LaScAl2O6 (Imm2): locating the biaxial strain in the (001) plane that yields a chosen density

This entry records a search for the biaxial strain in the (001) plane at which LaScAl2O6 (Imm2) has a density of 5.200 g/cm³, to within 0.010 g/cm³. All runs use MACE-MPA-0 in MACE 0.3.16. It should be recorded that runs were possible at -1.6, -0.8, 0, +0.8 and +1.6 % and at no other settings.

The initial run at 0 % returned 5.257 g/cm³.

Given that stretching a crystal usually lowers its density, a value that is too high indicates on which side the next setting should lie. Accordingly, +1.6 % was chosen and gave 5.142 g/cm³.

The last two results, joined by a straight line, indicate roughly +0.79 %. At +0.8 %, the closest setting, the result was 5.199 g/cm³.

The result agrees with the target of 5.200 g/cm³ within the tolerance, so no further runs are needed. The search took three runs.

For reference, all runs are collected in the following table in chronological order.

| strain (%) | density (g/cm³) |
|---|---|
| 0 | 5.257 |
| 1.6 | 5.142 |
| 0.8 | 5.199 |